Question: which of 10 crystals of space group I-4m2 reaches a Young's modulus of 110.00 GPa, within 5.00 GPa? I compute candidates one by one using LDA in SIESTA 5.4.2. Earlier calculations supply the following volumes per atom for the candidates.

| candidate | volume per atom (Å³) |
|---|---|
| AlIn2Sb2P | 29.1 |
| ScNbSiGeO8 | 10.6 |
| AlIn2As3 | 26.0 |
| In3As2P | 26.9 |
| Be5SeS4 | 14.2 |
| Al3As2P | 21.7 |
| Cd3Te2Se | 31.2 |
| Ga3AsN2 | 14.3 |
| Al2CuAsSe2 | 21.5 |
| Mg3Te2Se | 30.5 |

Guide for the choice: in earlier results for crystals of space group I-4m2, crystals with a larger volume per atom have mostly had a lower Young's modulus.

First, In3As2P: 77.06 GPa.

Too low. I pick Al3As2P, with a smaller volume per atom of 21.7 Å³, and get 110.04 GPa.

It matches the target of 110.00 GPa, and I stop after two runs.